To identify a crystal with a minimum direct gap of 1.915 eV (tolerance 0.100 eV) among 15 crystals that contain sulfur, MS2 calculations were run in VASP for one candidate at a time. Prior to these calculations, the structures were relaxed with PBEsol.

The search was guided by the known mean atomic mass of each candidate, given in the table below.

| candidate | mean atomic mass (u) |
|---|---|
| CdPb4S5 (P-6m2) | 110 |
| FeS2 (Pnnm) | 40 |
| Mg6TeSeS4 (P3m1) | 40 |
| RuS2 (Pa-3) | 55 |
| CdPbS2 (Cm) | 96 |
| ZnCd2SeS2 (I-4m2) | 72 |
| La2TiFeS6 (Fm-3m) | 57 |
| WS3 (P4/ncc) | 70 |
| LaCuS2 (P2_1/c) | 67 |
| CdSO4 (Pmn2_1) | 35 |
| SiS2 (I-42d) | 31 |
| KLiZnS2 (I-4m2) | 35 |
| ZnPb3S4 (R-3m) | 102 |
| CaMoS4 (I4_1/a) | 44 |
| Pb5SeS4 (R-3m) | 124 |

Earlier results for crystals that contain sulfur showed that those with a higher mean atomic mass mostly had a smaller minimum direct gap. This guided the choice of candidates.

The search began with ZnPb3S4, which gave 0.529 eV. The value was below the target. A crystal with a lower mean atomic mass, LaCuS2 at 67 u, was calculated next and yielded 1.434 eV. Fitting a straight line to the last two points gave a mean atomic mass of roughly 48 u for the target. The candidate nearest to this, CaMoS4 (44 u), gave 0.678 eV. For CaMoS4, the value moved away from the target in spite of the rule of thumb. Other factors besides the mean atomic mass evidently played a role, and further candidates were calculated. The next candidate, SiS2, was chosen for its lower mean atomic mass of 31 u, because the previous value was too low. It gave 3.576 eV. The result was too high, so a crystal with a higher mean atomic mass was chosen next: FeS2, with a mean atomic mass of 40 u. It gave 1.874 eV. With this result, the crystal that was looked for had been found.